Selecting from films that contain indium a crystal with a chosen surface energy

Here the search runs over 10 films that contain indium. The aim is a surface energy of 0.46 J/m², within 0.02 J/m², and each candidate is calculated separately with PET-OMat-S in UPET 0.3.1.

Previous calculations provide the mean nearest-neighbour distance for all candidates. They are shown in the table that follows.

```
candidate	crystal structure	film	mean nearest-neighbour distance (Å)
InSbTe3(010)	Cc	8.2 Å	2.8042
InAu2BiSb2(11-20)	R3m	9.3 Å	2.7956
MgTiIn2N4(11-20)	P-6m2	5.3 Å	2.0260
InSb(001)	Pa-3	11.9 Å	2.8400
Al2In3Sb3As2(100)	Imm2	6.7 Å	2.6572
Sc3AlInN5(110)	I4mm	8.9 Å	2.1267
GaIn2P3(100)	I-4m2	8.1 Å	2.4688
GaIn3AsN3(11-20)	P3m1	8.9 Å	2.1574
Y2ScInN4(100)	I4/mmm	7.2 Å	2.2768
CuInS2(11-20)	P3m1	5.9 Å	2.3249
```

Among films that contain indium, a larger mean nearest-neighbour distance has mostly gone together with a lower surface energy in earlier results, and the search makes use of this. We begin with InAu2BiSb2(11-20) and obtain 0.35 J/m². To bring the value up, we move to a smaller mean nearest-neighbour distance and take Al2In3Sb3As2(100), at 2.6572 Å. The calculation gives 0.46 J/m². With this, the crystal that matches the target of 0.46 J/m² has been found.